**Picking one of the crystals of space group Pm-3n by its formation energy**

Using r2SCAN-L in VASP, I went through 11 crystals of space group Pm-3n one at a time to find one with a formation energy of -0.490 eV/atom, allowing 0.020 eV/atom.

Earlier calculations had given the volume per atom for every candidate, listed below.

```
candidate  volume per atom (Å³)
Nb3Sn                      18.7
Zr3Sn                      22.4
Ta3Pt                      17.4
Hf3Pt                      19.6
Ta3Ir                      17.2
Ta3Pd                      17.4
PtW3                       15.9
Ta3Rh                      17.2
Re3Sn                      16.2
Mo3Sn                      16.7
Nb3Pt                      17.4
```

I relied on a trend seen in earlier results for crystals of space group Pm-3n: a larger volume per atom mostly came with a lower formation energy. The first candidate was Nb3Pt, and its formation energy came out as -0.394 eV/atom. Too high, so I moved to a larger volume per atom and tried Nb3Sn, whose volume per atom is 18.7 Å³. The result was -0.175 eV/atom. The step to Nb3Sn led away from the target, against expectation, so the volume per atom did not tell the whole story. The search continued. Since the value was too high, I went for Hf3Pt, with a larger volume per atom of 19.6 Å³. It came out at -0.495 eV/atom. Since that was close enough to -0.490 eV/atom, this crystal was the one sought.